# Volume per atom of TaSbCl8 (Cmmm) as a function of pressure

Target: a volume per atom of 25.1 Å³ for TaSbCl8 (Cmmm), to within 0.1 Å³. Variable: pressure. Calculations: optB88-vdW, CP2K. Calculations are available only at 0, 0.5, 1, 1.5 and 2 GPa.

The search begins at 0 GPa with a result of 27.3 Å³.
The result is too high. The next setting, 1 GPa, was taken on the side indicated by the fact that pressure lowers the volume per atom. It gave 26.0 Å³.
A straight line through the last two runs reaches the target at about 1.69 GPa. The nearest available setting is 1.5 GPa, which gives 25.5 Å³.
By a linear estimate from the two latest runs, the target lies at about 1.90 GPa. The run is made at 2 GPa, the nearest possible setting, and gives 25.1 Å³.
This satisfies the tolerance for the target value 25.1 Å³, and the search ends after four runs.